The aim was to identify the strain along [010] under uniaxial stress at which HfTaMoC3 (C2/c) has a uniaxial stress of 4.811 GPa, within 0.900 GPa. To this end, PBE calculations were carried out with VASP. Runs can be performed only at the settings -2, -1, +1 and +2 %, and no intermediate values are accessible.

A value of -4.686 GPa resulted from the initial run at -1 %. The value obtained so far was too low. Since more stretching needs more tensile stress, the search moved to +2 %, which gave 8.198 GPa.

A straight line through the last two runs reaches the target at about +1.2 %. The nearest available setting, +1 %, gave 4.308 GPa. This is within the tolerance, and the search was therefore ended.

The table below gives all of the preceding runs, arranged in the order of their execution.

```
strain (%)  uniaxial stress (GPa)
-1                         -4.686
2                           8.198
1                           4.308
```